### Volume per atom of HfRhGe (P-62m) as a function of biaxial strain in the (10-10) plane

This record follows a search for the biaxial strain in the (10-10) plane that brings the volume per atom of HfRhGe (P-62m) to 16.49 Å³, within 0.05 Å³. All runs used r2SCAN in VASP. Keep in mind that runs exist for -3, -1.5, 0, +1.5 and +3 % only.

At 0 %, the first run gives 16.25 Å³. At this point the result is too low. It is known that stretching a crystal usually gives it more volume. The search therefore continues with +3 %, and the value becomes 16.79 Å³.

A straight line through the two latest points meets the target at roughly +1.3 %, so the next run is at the nearest available setting, +1.5 %. It yields 16.51 Å³. This is within the tolerance, so the search stops here.

All runs mentioned above appear in the table below, listed in the order in which they were made.

| strain (%) | volume per atom (Å³) |
|---|---|
| 0 | 16.25 |
| 3 | 16.79 |
| 1.5 | 16.51 |